Which of 16 crystals with the rock-salt structure has a Fermi velocity of 5.1 ×10⁵ m/s, within 0.3 ×10⁵ m/s? The Fermi velocity is calculated for one candidate at a time, with PW91 in VASP 6.6.1.

For each candidate, the mean nearest-neighbour distance was calculated earlier. These values appear below.

```
candidate  mean nearest-neighbour distance (Å)
WP                                      2.4874
InP                                     2.7712
NbN                                     2.2288
GaAs                                    2.7001
NbC                                     2.2558
InBi                                    3.1657
TaN                                     2.2132
HfN                                     2.2691
SnSb                                    3.0978
TiN                                     2.1249
SnAs                                    2.9054
NbP                                     2.5479
SnP                                     2.8000
InAs                                    2.8761
InSb                                    3.0752
SiC                                     2.0305
```

Earlier results for crystals with the rock-salt structure show that those with a larger mean nearest-neighbour distance mostly have a higher Fermi velocity. This trend guided the choice of candidates.

First, InP is tried. It gives a Fermi velocity of 7.1 ×10⁵ m/s.

This exceeds the target. WP is chosen next, since its mean nearest-neighbour distance of 2.4874 Å is smaller. The result is 5.0 ×10⁵ m/s.

This crystal is the one sought. The search needed two runs in total.